## Finding a crystal with a chosen band gap among crystals of space group Cmmm

The task is to pick, from 8 crystals of space group Cmmm, a crystal whose band gap is 0.74 eV, give or take 0.10 eV. Each candidate is calculated in turn with rVV10, using VASP 6.6.1.

For each candidate, the mean nearest-neighbour distance is already known from earlier calculations. The table that follows lists them.

| candidate | mean nearest-neighbour distance (Å) |
|---|---|
| TiMo | 2.695 |
| Si3SnO8 | 1.830 |
| WMo | 2.765 |
| Si3GeO8 | 1.801 |
| TaMo | 2.785 |
| MgBeC4 | 1.493 |
| TiSi3O8 | 1.813 |
| Y2PF3 | 2.279 |

Let us use what is already known about crystals of space group Cmmm. For these crystals, earlier results show that a larger mean nearest-neighbour distance mostly comes with a smaller band gap, and this helps us decide which candidate to try.

Our first choice is Si3SnO8, and the calculation gives 2.80 eV.

Since the value exceeds the target, the next candidate should have a larger mean nearest-neighbour distance. The calculation for WMo, whose mean nearest-neighbour distance is 2.765 Å, gives 0.00 eV.

Too low. So the next pick has a smaller mean nearest-neighbour distance. Y2PF3, with 2.279 Å, gives 0.79 eV.

That is within the tolerance, which means we have found the crystal we wanted.